# The biaxial strain in the (111) plane at which Pd3Sn (Cu3Au type) reaches a target strain normal to the plane

At which biaxial strain in the (111) plane does the strain normal to the plane of Pd3Sn (Cu3Au type) reach 1.38 %, within 0.30 %? r2SCAN calculations in VASP 6.6.1 answer this. Runs are possible at -3, -1.5, +1.5 and +3 %, and at no other setting.

The search begins at +3 %, which gives -2.60 %.

The current result is too low. We use the fact that a crystal that is stretched in a plane usually gets thinner across it and choose -1.5 % as the next setting. This run gives 1.33 %.

That is close enough to the target 1.38 %, and the search ends. It takes two runs in total.